The question is at which share of As replaced by N the heat capacity at 300 K of InAs (zinc blende) comes to 23.4 J/(K·mol of atoms), within 0.2 J/(K·mol of atoms). It was answered by calculations with PET-OMAD-S using UPET 0.3.1. No settings other than 0, 25, 50, 75 and 100 % can be used in the calculations.

The calculation at 0 %, the first of the series, gave 23.9 J/(K·mol of atoms). With the first run placed at the end of the range and its value found to be too high, the settings on one side were excluded. The calculation at 50 % followed and gave 22.3 J/(K·mol of atoms). A linear estimate from the last two runs places the target near 16 %. The run was made at 25 %, the closest setting available, and gave 23.1 J/(K·mol of atoms). Between 0 % and 25 %, two neighbouring settings, the target of 23.4 J/(K·mol of atoms) is passed, but neither result lies within the tolerance. The nearer one belongs to 25 % and amounts to 23.1 J/(K·mol of atoms). On a straight line between the two, the target would be reached at about 16 %.